Runs with PBEsol in FLEUR determine at which biaxial strain in the (111) plane the minimum direct gap of MgO (rock salt) comes to 4.49 eV, within 0.03 eV. The crystal structures had been relaxed with PBE before these calculations. Calculations can be run at -1.6, -0.8, 0, +0.8 and +1.6 % only.

The first run, at 0 %, gives 4.40 eV. This is too low, and one run does not show which way to go. A second run at -0.8 % gives 4.50 eV. This meets the target within the tolerance. The search ends after two runs. Exactly 4.49 eV lies at about -0.720 %, by interpolation between runs.